Among 10 crystals of space group C2/m, which one reaches a Debye temperature of 235.9 K within 20.0 K? The Debye temperature is calculated for a single candidate at a time, using SevenNet-l3i5 in SevenNet.

Each candidate comes with a known mean atomic mass, as listed below.

```
candidate,mean atomic mass (u)
CdAuP3,80.5
Na7LiO8,18.5
Sr2HfRuO6,55.1
Cr2Mo2C3,47.4
CaMnTe2,87.6
Y6ScAlN8,44.8
Sc2Al2InN5,32.9
TaPb2BiS6,99.7
Sn5SeS4,80.1
Co5Cu,59.7
```

Within crystals of space group C2/m, earlier results show the mean atomic masses and Debye temperatures mostly moving in opposite directions, with a higher mean atomic mass usually meaning a lower Debye temperature. This is what guides our choice. TaPb2BiS6 goes first, with a Debye temperature of 159.5 K. The value is too low. CaMnTe2 has a lower mean atomic mass, namely 87.6 u, so it comes next, giving 202.8 K. A straight line through the last two results puts the target at a mean atomic mass of about 78.4 u. Of the candidates left, Sn5SeS4 comes nearest (80.1 u), and it gives 232.4 K. With this result inside the tolerance, the search has found its crystal after three runs.